Runs with HSE06@PBE in GPAW determine at which strain along [110] under uniaxial stress the band gap of SiO2 (rutile) comes to 7.513 eV, within 0.010 eV. The crystal structures were relaxed beforehand with PBEsol. Calculations are available only at -3.6, -2.4, -1.2 and 0 %.

We start at -3.6 % and obtain 7.773 eV.

With the value of the first run too high at the extreme setting, the search can proceed in one direction only. It continues with -2.4 %, giving 7.721 eV.

The last step went the right way but not far enough, so -1.2 % is next. It gives 7.628 eV.

A linear estimate from the last two runs gives about +0.3 %. The closest setting available is 0 %, which yields 7.514 eV.

This lies within the tolerance, and the search is complete.